Matching a wanted band gap within a set of crystals of space group C2/c that contain oxygen

The target is a band gap of 1.985 eV, within 0.090 eV. There are 12 crystals of space group C2/c that contain oxygen to choose from. Each is calculated in turn with PBE in CP2K. The structures used here were relaxed with PBEsol before these calculations were made. All candidates have a known mean atomic mass. The table gives these values.

| candidate | mean atomic mass (u) |
|---|---|
| ScTaO4 | 48 |
| Ce3ZrO8 | 53 |
| Ca2TeO5 | 36 |
| HfMo2O8 | 45 |
| Zr3HfO8 | 48 |
| Ba2TeO5 | 60 |
| SrC2N2O2 | 25 |
| KNaTiO3 | 26 |
| SrAl4O7 | 26 |
| MgSiO3 | 20 |
| ZnCdSi2O6 | 33 |
| LaNbO4 | 49 |

Earlier results for crystals of space group C2/c that contain oxygen show a trend. Those with a higher mean atomic mass mostly have a smaller band gap. We use this to guide the choice.

First, SrAl4O7 is calculated. The result is 3.946 eV. Too high. A crystal with a higher mean atomic mass is next. Ce3ZrO8 has 53 u and gives 1.956 eV. This crystal meets the target. The search took two runs.